Calculations with PBEsol in VASP 6.6.1 are used to find the pressure at which MgZnO2 (R3m) has a volume per atom of 11.689 Å³, within 0.030 Å³. The workflow accepts 0, 2, 4, 6 and 8 GPa as settings and no others.

The search starts at 0 GPa, where the result is 11.876 Å³. The current value is too high. Since pressure lowers the volume per atom, the next run uses 4 GPa, which gives 11.544 Å³. The last two runs define a straight line that meets the target at about 2.3 GPa. The nearest possible setting, 2 GPa, yields 11.704 Å³. The target of 11.689 Å³ is met within the tolerance after three runs.